### Search for the pressure that gives FeCo3Si2 (C2/m) a target change in volume per atom

At which pressure does FeCo3Si2 (C2/m) have a change in volume per atom of −1.0 %? A deviation of up to 0.2 % is accepted. The search uses PBEsol calculations run in the unnamed code. Calculations can be performed at 2.5, 5, 7.5 and 10 GPa and at no other setting.

The search starts at 5 GPa. The result is −2.1 %. The value falls short of the target. One result does not fix the direction. A second run at 2.5 GPa yields −1.0 %. The condition is fulfilled. No further runs are needed.